Which of these 10 crystals that contain carbon has a mean nearest-neighbour distance of 2.223 Å, within 0.020 Å? I calculate the mean nearest-neighbour distance one candidate at a time, with r2SCAN in the unnamed code. Known mean atomic mass for all candidates:

| candidate | mean atomic mass (u) |
|---|---|
| Co8BC3 (C2/m) | 43 |
| MgBe7C4 (P-43m) | 11 |
| TiWMoC2 (R3m) | 70 |
| Nb2C (R-3m) | 66 |
| Nb2AlC (R3m) | 56 |
| Si5C (P3m1) | 25 |
| ZrSi4Ge4C (Imm2) | 51 |
| Ni2BC (Cc) | 35 |
| V2WCN2 (P3m1) | 54 |
| Ga2BC2 (I4/mmm) | 35 |

My choice follows earlier results for crystals that contain carbon, in which the mean nearest-neighbour distance is mostly larger where the mean atomic mass is higher.

First candidate: Nb2AlC. Result: 2.352 Å.

The result is above the target, so the next pick has a lower mean atomic mass. That is Co8BC3, with 43 u, and it gives 1.890 Å.

Linear estimate: the target lies near a mean atomic mass of 52 u. The closest remaining candidate is ZrSi4Ge4C (51 u), which gives 2.266 Å.

I made three runs in total and found nothing. Judging by those results and the search rule, the wanted mean atomic mass lies between 43 u and 51 u. I have no untried candidate there. The closest I got was 2.266 Å, for ZrSi4Ge4C.